**Finding the biaxial strain in the (110) plane that gives SiGe (zinc blende) a chosen maximum zone-centre phonon frequency without LO shift**

For SiGe (zinc blende), the question is which biaxial strain in the (110) plane brings the maximum zone-centre phonon frequency without LO shift to 392.0 cm⁻¹ within 0.7 cm⁻¹. Calculations with PBEsol in Quantum ESPRESSO were used to find out. In practice, runs were possible at the following settings and no others: 0, +1.2, +2.4 and +3.6 %.

At 0 %, the first calculation gives 406.9 cm⁻¹.
The first run used the setting at one end of the available range, and the value it gave was too high. This meant that only the settings on one side of it were left to try, so the next run used +1.2 %, which gave 402.1 cm⁻¹.
A linear estimate based on the last two runs gives about +3.7 %. The nearest available setting is +3.6 %, and there the result is 392.5 cm⁻¹.
Since this is within the tolerance, the search stopped at this point, having taken three runs.